### Which biaxial strain in the (001) plane brings Ba3HfTi2O9 (Pmm2) to the desired mean nearest-neighbour distance

I looked for the biaxial strain in the (001) plane at which Ba3HfTi2O9 (Pmm2) has a mean nearest-neighbour distance of 2.1254 Å, allowing 0.0010 Å either way, using PBE in VASP. The calculations can only be carried out at -0.8, 0, +0.8 and +1.6 %, so the answer is limited to these settings.

A first run at 0 % gave a value of 2.1294 Å.

It is known that stretching a crystal usually moves its atoms apart. As the value was too high, the next run used -0.8 %, and the result was 2.1219 Å.

I was not able to find a setting that reaches the target. The results for -0.8 % and 0 %, which are adjacent among the available settings, bracket 2.1254 Å without either being within the tolerance. The closest result is that of -0.8 %, 2.1219 Å. On a straight line between the two, the target would be reached at about -0.43 %.